Which of the antimony-doped crystals that contain germanium has the wanted maximum gap near the Fermi level

The task is to find a crystal with a maximum gap near the Fermi level of 0.637 eV, within 0.070 eV, among 14 antimony-doped crystals that contain germanium. Each candidate is calculated separately with r2SCAN in the unnamed plane-wave code.

Earlier calculations give the distance to the site's neighbours of every candidate. These values are collected in the following table.

\begin{tabular}{lrrr}
\hline
candidate & crystal structure & defect & mean distance to neighbours (Å) \\
\hline
GeNi2O4 & spinel & Sb-doped, cell of 28 atoms & 2.24 \\
Si3Ge11 & Cm & Sb-doped, cell of 28 atoms & 2.64 \\
SiGe & P2\_1 & Sb-doped, cell of 32 atoms & 2.61 \\
Cd2SiGeO6 & R3 & Sb-doped, cell of 40 atoms & 2.01 \\
MgZnSiGeO6 & R3 & Sb-doped, cell of 40 atoms & 2.30 \\
SiGeSn2O8 & Cmm2 & Sb-doped, cell of 48 atoms & 2.04 \\
SiGeSnN4 & Pm & Sb-doped, cell of 28 atoms & 2.02 \\
LiGe2N3 & Cmc2\_1 & Sb-doped, cell of 36 atoms & 2.08 \\
Al6Ge5 & R-3c & Sb-doped, cell of 66 atoms & 2.80 \\
Si9Ge5 & R3m & Sb-doped, cell of 42 atoms & 2.59 \\
Si3GeO8 & C2 & Sb-doped, cell of 48 atoms & 1.95 \\
Ge2SnO6 & C2/c & Sb-doped, cell of 36 atoms & 2.11 \\
Si7Ge4Sn & Cm & Sb-doped, cell of 24 atoms & 2.64 \\
Si5Ge3 & P-43m & Sb-doped, cell of 64 atoms & 2.57 \\
\hline
\end{tabular}

Among antimony-doped crystals that contain germanium, a larger distance to the site's neighbours has in earlier results mostly gone together with a smaller maximum gap near the Fermi level. The search draws on this tendency.

A first calculation for Sb-doped SiGeSnN4 gives a maximum gap near the Fermi level of 1.405 eV. The value lies above the target. A larger distance to the site's neighbours is called for, and Sb-doped GeNi2O4, at 2.24 Å, gives 1.064 eV. The straight line through the previous two results points to a distance to the site's neighbours of about 2.52 Å. The nearest candidate left is Sb-doped Si5Ge3, whose distance to the site's neighbours is 2.57 Å. The result is 0.752 eV. This is too high, so a crystal with a larger distance to the site's neighbours comes next. It is Sb-doped Si9Ge5, with a distance to the site's neighbours of 2.59 Å, and it gives 0.741 eV. The result exceeds the target. We therefore turn to Sb-doped Si3Ge11, whose distance to the site's neighbours of 2.64 Å is larger. Its value is 0.511 eV. The value lies below the target. A smaller distance to the site's neighbours is called for, and Sb-doped SiGe, at 2.61 Å, gives 0.662 eV. With this result the target is met within the tolerance. This crystal is the answer, and the search took six runs.